At what biaxial strain in the (100) plane does the in-plane stress of Si3Ge4Sn3 (Cm) come to −2.25 GPa, within 0.20 GPa? Calculations with PBE in VASP 6.6.1 answer this. The available settings are limited to -1.6, -0.8, +0.8 and +1.6 %.

The first run, at +1.6 %, gives 1.87 GPa. Our current value is too high, and more stretching needs more tensile stress. The search therefore moves to +0.8 %, which gives 0.97 GPa.

From a straight line through the previous two runs, the estimate is about −2.06 %. The next run is at −1.6 %, as near to it as we can get, giving −2.11 GPa. The result is close enough to the target, so we are done after three runs.